The task was to set the biaxial strain in the (001) plane so that Ta (bcc) had a basal-plane Drude plasma energy of 9.191 eV, within 0.020 eV. Calculations with PBE in Elk 10.4.9 answered it. The crystal structures had been relaxed with PBEsol before these calculations. Runs were possible only at -1.5, -0.75, +0.75 and +1.5 %.

We started at +1.5 %. The result was 8.793 eV. The first run had used the setting at one end of the range. Its result was too low. Only settings on one side were left. The next was −0.75 %. It gave 9.194 eV. This lay within the tolerance of the target, so we stopped. By interpolation, exactly 9.191 eV corresponded to about −0.733 %.